### Tuning the in-plane stress of ScGaN2 (R-3m) through the biaxial strain in the (0001) plane

Using LDA in SIESTA, we look for the biaxial strain in the (0001) plane that brings the in-plane stress of ScGaN2 (R-3m) to −2.6 GPa, within 0.5 GPa. Now, runs can be done at -1, -0.5, +0.5 and +1 %, but not at any other setting.

Beginning at +1 %, the result is 5.2 GPa. The value so far is too high, and since more stretching needs more tensile stress, the next setting to try is +0.5 %, which gives 2.7 GPa.

Following a straight line through the last two results lands us near −0.56 %. Running at the closest setting, −0.5 %, we get −2.7 GPa. That result is within the tolerance, and the search ends.

If you want the whole sequence at a glance, every run so far is in the table below, in the order it was made.

| strain (%) | in-plane stress (GPa) |
|---|---|
| 1 | 5.2 |
| 0.5 | 2.7 |
| −0.5 | −2.7 |